The biaxial strain in the (100) plane at which TbCo2Ni3 (Cmmm) reaches a target density

We sought the biaxial strain in the (100) plane at which the density of TbCo2Ni3 (Cmmm) reaches 9.44 g/cm³, within 0.02 g/cm³, using PET-OMat-S calculations in UPET 0.3.1. Calculations are available only at -2, -1, 0 and +1 %.

The first run, at +1 %, gave 9.10 g/cm³. So far the result is too low. It is known that stretching a crystal usually lowers its density. The search therefore moves to 0 %. There the value is 9.21 g/cm³. The last two runs define a straight line that meets the target at roughly -2.1 %. The nearest setting we could use was -2 %, and it gave 9.43 g/cm³. This lies within the tolerance of the target value. No further runs are needed.